Here is the question. Which of these 14 crystals that contain barium has a Young's modulus of 182 GPa, within 6 GPa? We calculate the Young's modulus one candidate at a time, with PBEsol in Quantum ESPRESSO. The table below lists the formation energy for each candidate. These values come from earlier calculations.

| candidate | structure | formation energy (eV/atom) |
|---|---|---|
| Ba2PI | R-3m | -1.53 |
| BaLaAlO4 | I4mm | -3.15 |
| BaSrZr2O6 | Fm-3m | -3.37 |
| BaMoO4 | I4_1/a | -2.61 |
| BaPb3Te4 | Pm-3m | -0.68 |
| Ba4Se3S | Pm-3m | -2.07 |
| Ba5Se4S | Immm | -2.07 |
| Ba2PCl | R-3m | -1.71 |
| BaCu2Se2 | I4/mmm | -0.88 |
| Ba2NiWO6 | Fm-3m | -2.36 |
| BaCd2As2 | P-3m1 | -0.63 |
| BaMg3O4 | Pm-3m | -2.09 |
| Ba2TiPbO6 | P4mm | -2.50 |
| BaSr2Cl6 | P-6 | -2.59 |

Earlier results for crystals that contain barium show a trend. Those with a higher formation energy mostly have a lower Young's modulus. We use this to guide the choice. We calculate BaMoO4 first and get 67 GPa. Too low. We move to BaSrZr2O6, whose formation energy is lower at -3.37 eV/atom. That gives 243 GPa. The last two results define a straight line. That line reaches the target near a formation energy of -3.11 eV/atom. So we take BaLaAlO4, at -3.15 eV/atom, and get 184 GPa. This meets 182 GPa within the tolerance. So the search has found its crystal.